In this exercise we look for the biaxial strain in the (0001) plane at which La2ZnNiS6 (R-3) has a volume per atom of 20.009 Å³, within 0.020 Å³. The calculations are done with PBE in VASP 6.6.1. In this exercise the calculations can be carried out only at the settings 0, +1, +2 and +3 %, so the answer must be chosen from among these values.

Starting at +3 %, we find 20.503 Å³. At this stage the value is too high. It is known that stretching a crystal usually gives it more volume, and so the setting +2 % should bring the value closer to the target. The run gives 20.337 Å³. A linear estimate from the last two points puts the target at roughly 0.0 %, so the next run is at 0 %, the nearest setting we can use. It yields 20.010 Å³. The result is within the tolerance of the target, so we stop here, having made three runs.